The question addressed was which of 10 crystals that contain cadmium would have a transverse speed of sound of 1.53 km/s with a tolerance of 0.03 km/s. Calculations with PET-OMat-S+D3(BJ) in UPET 0.3.1 were performed on one candidate at a time. The following table gives the mean atomic mass of each candidate, which was known before the search began.

| candidate | mean atomic mass (u) |
|---|---|
| HgCdTe2 (R3m) | 142.1 |
| Mg3Cd3Te4S2 (Pm) | 82.1 |
| ZnCd5SeS5 (Cm) | 72.2 |
| Cd4HgTe3Se2 (Imm2) | 119.1 |
| Na2CdSe2 (Ibam) | 63.3 |
| Cd4TeSe2S (Pm) | 95.9 |
| Cd2TeS (I-42d) | 96.1 |
| MgCdSn2P4 (I-4) | 62.3 |
| Zn4Be2Cd3Hg3S12 (Cm) | 66.8 |
| CdTe (wurtzite) | 120.0 |

The choice of candidates was guided by earlier results for crystals that contain cadmium, in which the transverse speed of sound was mostly lower where the mean atomic mass was higher.

The search began with ZnCd5SeS5, which gave a transverse speed of sound of 1.90 km/s.

To lower the result, a candidate with a higher mean atomic mass was selected, namely Cd4TeSe2S (95.9 u). It gave 1.60 km/s.

A straight line through the last two results put the target at a mean atomic mass of about 101.4 u. Of the candidates left, Cd2TeS came nearest, at 96.1 u, and it gave 1.55 km/s.

This crystal matched the target of 1.53 km/s, and the search ended after three runs.